# A search over the biaxial strain in the (10-10) plane for a wanted density of TaNbCN (P3m1)

The aim of this experiment is to find the biaxial strain in the (10-10) plane at which TaNbCN (P3m1) has a density of 9.37 g/cm³, with a tolerance of 0.01 g/cm³. The runs use PET-MAD-S 1.6 in UPET 0.3.1. We can perform runs at -3.6, -2.4, -1.2 and 0 %, but at no other settings.

The first run, at 0 %, gives 9.14 g/cm³. The present result is too low, and stretching a crystal usually lowers its density. This points to -1.2 % as the next setting. There the value comes out at 9.23 g/cm³. A straight line through the last two runs reaches the target at about -3.1 %. The nearest available setting is -3.6 %, which gives 9.36 g/cm³. The deviation from the target is now within the tolerance. The search therefore ends after three runs.